Matching a target longitudinal speed of sound within crystals that contain tantalum

Using PBE in CP2K, we calculate the longitudinal speed of sound of 11 crystals that contain tantalum one by one until one comes within 0.080 km/s of 6.294 km/s.

Known mean atomic mass of the candidates:

| candidate | mean atomic mass (u) |
|---|---|
| ZrTaSi2 (Pmmm) | 82.09 |
| SrTaO3 (cubic perovskite) | 63.31 |
| TaMo (Cmmm) | 138.45 |
| Ta3W (P4/mmm) | 181.67 |
| Ta3Nb (Fm-3m) | 158.94 |
| TaCo2Mo (Cmmm) | 98.69 |
| Ba2TiTaO6 (Fm-3m) | 59.95 |
| TaB2 (P6/mmm) | 67.52 |
| TaNbMo2 (Pmmm) | 116.44 |
| NaLiTa2O6 (R3) | 48.78 |
| TaNbP2 (Imm2) | 83.95 |

In earlier results for crystals that contain tantalum, the crystals with a lower longitudinal speed of sound were mostly the ones with a higher mean atomic mass, so we use the mean atomic mass to guide the search. We start with TaMo, which gives 4.919 km/s. That is too low. The next candidate, TaB2, has a lower mean atomic mass (67.52 u) and gives 6.851 km/s. Drawing a straight line through the last two points, the target should be near a mean atomic mass of 87.97 u. We take TaNbP2 (83.95 u), the nearest one left, and get 6.346 km/s. This crystal meets the target of 6.294 km/s within the tolerance, and the search ends.